Using SevenNet-0 in SevenNet, the shear modulus is calculated for one candidate after another, in order to find which of 9 crystals of space group R-3m reaches 17.9 GPa within 2.0 GPa. For each candidate, the volume per atom has already been calculated. The values are as follows.

```
candidate	volume per atom (Å³)
Zr3Si3N8	11.1
Al4CoNi2Ru	12.4
Ge2SeS	21.7
Zr4HfC2O3	12.7
Ta8C5	13.2
ZnGeTe2	25.6
Sn4Bi3SbO14	13.9
Mg2Al3GaO8	10.0
MnFeCo3Ni3	11.1
```

Among crystals of space group R-3m, the shear modulus has in earlier results mostly fallen as the volume per atom rises, and the search is guided accordingly.

The search begins with Ta8C5. Its shear modulus is calculated to be 93.7 GPa.

As the value exceeds the target, the next candidate should have a larger volume per atom. This is ZnGeTe2, at 25.6 Å³, which gives 17.4 GPa.

This crystal therefore satisfies the condition, and the search ends after two runs.